### Searching over the pressure for a target lattice parameter a in ZnCd3Pb2Se6 (P4/mmm)

We look for the pressure that brings the lattice parameter a of ZnCd3Pb2Se6 (P4/mmm) to 4.1401 Å, with a tolerance of 0.0020 Å, using r2SCAN calculations in the unnamed code. Calculations are possible at 0, 0.5, 1, 1.5 and 2 GPa, but not at any setting in between.

At 0 GPa, the first calculation gives 4.1649 Å.

The value so far is too high. Since pressure usually shortens the lattice parameters, the next setting should be 0.5 GPa, which gives 4.1527 Å.

A linear estimate from the last two runs puts the target at about 1.02 GPa. The nearest setting we can use is 1 GPa, giving 4.1407 Å.

This is within the tolerance, so the search stops here.